The task is to find, among 13 crystals that contain oxygen, one with a maximum atomic spin moment of 0.583 μB to within 0.100 μB. I run PBE+U in GPAW for one candidate after another. I took the structures from an earlier relaxation with PBE. I list below the known density of states near the Fermi level of the candidates, as obtained in earlier calculations.

```
candidate           DOS within 0.2 eV of the Fermi level (states/eV per atom)
TaRuO4 (Cmmm)                                                             0.6
Ba2HfVO6 (P4/mmm)                                                         0.2
TiCrPb2O6 (P4/mmm)                                                        0.4
LiCoO2 (P4/mmm)                                                           0.2
La2MnFeO6 (Fm-3m)                                                         0.3
MgCuO2 (R-3m)                                                             0.8
TiMnPb2O6 (P4/mmm)                                                        0.2
VWO4 (Cmmm)                                                               0.2
ZnCuSn2O6 (R3)                                                            0.4
MnO (wurtzite)                                                            0.0
Co2TeO (C2/m)                                                             0.4
Sc2MnFeO6 (Fm-3m)                                                         0.4
LaFeBiO (P4/nmm)                                                          0.3
```

For crystals that contain oxygen, earlier results link a higher density of states near the Fermi level to a lower value of maximum atomic spin moment in most cases. I pick candidates with this in mind.

For La2MnFeO6, the first candidate, the maximum atomic spin moment comes out as 4.024 μB. That is too high, so I take a crystal with a higher density of states near the Fermi level next: MgCuO2, whose density of states near the Fermi level is 0.8 states/eV per atom. It gives 0.587 μB. MgCuO2 meets the target with 0.587 μB, after two runs.